For CoSb2 (P2_1/c) I look for the strain along [100] under uniaxial stress that brings the density to 8.147 g/cm³, give or take 0.004 g/cm³, using SevenNet-0 in SevenNet. Runs are possible at -2.4, -1.2, 0, +1.2 and +2.4 % only, so I have to work with those points.

Starting point: 0 %, giving 8.186 g/cm³. The last result is too high, and stretching a crystal usually lowers its density. I therefore chose +2.4 % as the next setting. Result: 8.144 g/cm³. That is within the tolerance, so I stop here after two runs.